We search 11 films with (11-20) faces for one with a surface energy of 1.79 J/m² to within 0.07 J/m². Candidates are calculated one after another using PBE in the unnamed plane-wave code.

For each candidate, the mean nearest-neighbour distance from earlier calculations is given in the table below.

| candidate | crystal structure | film | mean nearest-neighbour distance (Å) |
|---|---|---|---|
| CuInS2(11-20) | P6_3/mmc | 9.8 Å | 2.2543 |
| CdHg2Te2Se(11-20) | P3m1 | 4.6 Å | 2.7056 |
| CuBi(11-20) | NiAs type | 8.8 Å | 2.6605 |
| GeSn4C3(11-20) | P3m1 | 9.4 Å | 2.2343 |
| Fe3Co2Ni(11-20) | P-3m1 | 4.0 Å | 2.3767 |
| AuGe2SbTe5(11-20) | P3m1 | 6.5 Å | 2.7286 |
| In2CS(11-20) | R3m | 7.7 Å | 2.2633 |
| Ge2Sn3C(11-20) | P3m1 | 8.3 Å | 2.4308 |
| ZnCd3Te2Se2(11-20) | P3m1 | 6.7 Å | 2.6261 |
| Al2O3(11-20) | R-3c | 4.8 Å | 1.8158 |
| SiGe2Pb(11-20) | P3m1 | 10.6 Å | 2.5134 |

Among films with (11-20) faces, a larger mean nearest-neighbour distance has mostly gone together with a lower surface energy in earlier results, and the choice of candidates is guided by this.

A first calculation for CuBi(11-20) yields 0.53 J/m². The result lies below the target. Moving to a smaller mean nearest-neighbour distance, we calculate CuInS2(11-20) (mean nearest-neighbour distance 2.2543 Å) and find 0.30 J/m². Contrary to the rule of thumb, CuInS2(11-20) takes the result further from the target. The mean nearest-neighbour distance evidently does not decide alone, and we continue. Since the result is too low, the next candidate should have a smaller mean nearest-neighbour distance. We choose Al2O3(11-20), with 1.8158 Å, and obtain 1.80 J/m². The search thus ends with this crystal, which meets the target within the tolerance.